**Matching the density to a target across crystals of space group R-3m**

One of 11 crystals of space group R-3m is wanted whose density is 10.5 g/cm³ within 0.3 g/cm³. The density comes from PBEsol+D3(BJ) runs in VASP, one crystal per run. The table gives the known mean atomic mass of every candidate.

| candidate | mean atomic mass (u) |
|---|---|
| Sb | 122 |
| GeCN2 | 28 |
| C | 12 |
| VWC2 | 65 |
| Bi | 209 |
| LiPb | 107 |
| MoS2 | 53 |
| Bi2Te3 | 160 |
| As | 75 |
| CdSnTe2 | 122 |
| NaHF2 | 15 |

Among crystals of space group R-3m, a higher mean atomic mass has mostly gone with a higher density in earlier results, and the search uses this. As comes first and gives 6.2 g/cm³. Since that is too low, Bi2Te3, with a higher mean atomic mass of 160 u, is next. Result: 8.4 g/cm³. The result is below the target. We move to a higher mean atomic mass and take Bi (209 u), which gives 10.7 g/cm³. It meets the target 10.5 g/cm³, and the search ends with this crystal.